Calculations with PET-OMAD-S in UPET were used to determine the share of Sr replaced by Ba at which the transverse speed of sound of SrF2 (fluorite) reaches 2.226 km/s, within 0.040 km/s. No settings other than 0, 25, 50, 75 and 100 % were considered in the calculations.

At 0 %, the first run yields 2.848 km/s. A value that was too high was obtained in the first run, which used one of the two extreme settings. The remaining candidates all lay on one side, and 50 % was taken next. The result was 2.384 km/s.

The last two runs, joined by a straight line, place the target at about 67 %. At 75 %, the nearest setting available, 2.224 km/s is obtained. This value lies within the tolerance, so the search was concluded after three runs.

A complete record of the runs, arranged in the order in which they were made, is given in the table below.

| share replaced (%) | transverse speed of sound (km/s) |
|---|---|
| 0 | 2.848 |
| 50 | 2.384 |
| 75 | 2.224 |